Pressure needed for a given mean nearest-neighbour distance of TaVS5 (I4mm)

This search looks for the pressure at which TaVS5 (I4mm) has a mean nearest-neighbour distance of 2.1893 Å, within 0.0020 Å. Each run uses PET-OMAD-S in UPET. Runs are available only at 0, 1, 2 and 3 GPa.

Run one is at 0 GPa and gives 2.2128 Å. So far the result is too high. Because pressure usually brings the atoms closer together, the search moved to 2 GPa. That run gave 2.1880 Å. The target of 2.1893 Å is reached within the tolerance. The search ends here after two runs. An exact value of 2.1893 Å would lie at about 1.90 GPa, by interpolation between the runs.